The aim is to find the pressure at which LaRu3Pb2 (P6/mmm) has a mean nearest-neighbour distance of 2.773 Å, to within 0.002 Å. The runs use PBEsol in GPAW. Only a fixed set of settings can be run here: 0, 1.5, 3 and 6 GPa.

At 0 GPa, the result is 2.805 Å. So far the result is too high. We know that pressure usually brings the atoms closer together. That points to 3 GPa, which gives 2.787 Å. Drawing a straight line through the last two results gives roughly 5.3 GPa. The nearest setting we can use is 6 GPa, and it gives 2.772 Å. This meets the target, and we stop.